At what share of N replaced by P does the distance to the site's neighbours of ZrN (NiAs type) come to 2.44 Å, within 0.01 Å? Calculations with PET-MAD-S 1.6 in UPET will settle this. It is worth stating the constraint explicitly: the only settings available for runs are 0, 5.56, 12.5 and 25 %.

The first calculation is done at 25 %. It gives 2.62 Å. With the first run at one end of the range and its value too high, there is only one direction left to search. 5.56 % comes next and yields 2.44 Å. This result is within the tolerance, so the search is finished.